## Target maximum zone-centre phonon frequency without LO shift: candidates from crystals of space group P4mm

Aim: find among 11 crystals of space group P4mm one whose maximum zone-centre phonon frequency without LO shift is 632 cm⁻¹, within 20 cm⁻¹. Candidates are run one by one with PBEsol in the unnamed plane-wave code.

Values of mean nearest-neighbour distance already calculated for the candidates:

```
candidate   mean nearest-neighbour distance (Å)
RbNbO3                                     2.08
ZrTiPb2O6                                  2.06
Mo2Si3Ge                                   2.59
TiAlCu2                                    2.53
Al3PtRhRu                                  2.56
TaAlCoPt                                   2.53
TiAlNiIr                                   2.55
VIrRuGe                                    2.59
ZrHfTi2N4                                  2.10
NbWSi3Ge                                   2.63
Ni2Ru2SiGe                                 2.35
```

Earlier results for crystals of space group P4mm show that those with a larger mean nearest-neighbour distance mostly have a lower maximum zone-centre phonon frequency without LO shift, which guides the choice here.

1. First up is TiAlNiIr, which gives 356 cm⁻¹.
2. That is too low, so a crystal with a smaller mean nearest-neighbour distance is next: ZrHfTi2N4, whose mean nearest-neighbour distance is 2.10 Å. It gives 631 cm⁻¹.

This crystal is the one sought, and the search ends.